## The density of W3Mo3B2P2 (Amm2) as a function of share of Mo replaced by Ta

For W3Mo3B2P2 (Amm2), the share of Mo replaced by Ta is sought at which the density equals 12.56 g/cm³ within a tolerance of 0.20 g/cm³. The density is calculated with PBEsol using GPAW. Calculations are available only at 0, 33.3, 66.7 and 100 %.

The search begins at 0 %, where the result is 12.13 g/cm³.

A value that is too low at the very edge of the range leaves only one direction open. Accordingly, 33.3 % is tried next, with a result of 13.04 g/cm³. The results for 0 % and 33.3 %, two neighbouring settings, enclose the target of 12.56 g/cm³, and no setting between them is available. Neither result is within the tolerance. The closer one is 0 %, with 12.13 g/cm³, and a straight-line estimate reaches the target at about 16 %.